Problem: which of 14 crystals that contain yttrium has a band gap of 2.602 eV, to within 0.200 eV? We calculate the band gap with PBEsol in ABINIT, one candidate at a time.

From earlier calculations we have the following values of mean nearest-neighbour distance for the candidates.

<table>
<tr><th>candidate</th><th>structure</th><th>mean nearest-neighbour distance (Å)</th></tr>
<tr><td>YZn</td><td>CsCl type</td><td>3.05</td></tr>
<tr><td>YGaN2</td><td>P3m1</td><td>2.02</td></tr>
<tr><td>YScInN3</td><td>I4mm</td><td>2.25</td></tr>
<tr><td>LuY</td><td>WC type</td><td>3.41</td></tr>
<tr><td>YScGaAu</td><td>P-43m</td><td>2.95</td></tr>
<tr><td>YTaO4</td><td>P2_1</td><td>2.03</td></tr>
<tr><td>YAuO2</td><td>P6_3/mmc</td><td>2.07</td></tr>
<tr><td>LuYO3</td><td>P3m1</td><td>2.23</td></tr>
<tr><td>Cs2YAgCl6</td><td>Fm-3m</td><td>2.84</td></tr>
<tr><td>LuYH6O6</td><td>P-6</td><td>1.17</td></tr>
<tr><td>YCu</td><td>CsCl type</td><td>2.96</td></tr>
<tr><td>NaYO2</td><td>P6_3/mmc</td><td>2.16</td></tr>
<tr><td>Y2HfTiO7</td><td>Cm</td><td>1.94</td></tr>
<tr><td>YPdBi</td><td>half-Heusler</td><td>2.87</td></tr>
</table>

Previous results for crystals that contain yttrium indicate that the band gap is mostly smaller when the mean nearest-neighbour distance is larger. That helps us choose among the candidates. The first calculation, for LuYH6O6, gives 3.778 eV. The value exceeds the target. Next is Y2HfTiO7, with a larger mean nearest-neighbour distance, namely 1.94 Å. The calculation gives 4.305 eV. The value for Y2HfTiO7 departs from the target, contrary to the guide. The mean nearest-neighbour distance is evidently not the only thing that matters, so we keep searching. To bring the value down, a crystal with a larger mean nearest-neighbour distance is needed. YScInN3, with a mean nearest-neighbour distance of 2.25 Å, gives 0.576 eV. Drawing a straight line through the last two results, we expect the target at a mean nearest-neighbour distance of roughly 2.08 Å. We take YAuO2 (2.07 Å) and obtain 2.587 eV. This crystal matches the target of 2.602 eV, and the search ends after four runs.